Looking for the strain along [010] under uniaxial stress that puts the transverse strain of Sc5InN6 (P2/m) at 0.177 % to within 0.040 %, using MACE-MPA-0 calculations in MACE. The available settings are limited to -2, -1, +1 and +2 %, and the answer must be sought among these.

First run at -2 %: 0.409 %. With the value too high and knowing that a crystal that is stretched in one direction usually shrinks across it, we step over to -1 %. That run gives 0.200 %. This falls within the tolerance of the target, and the search ends after two runs.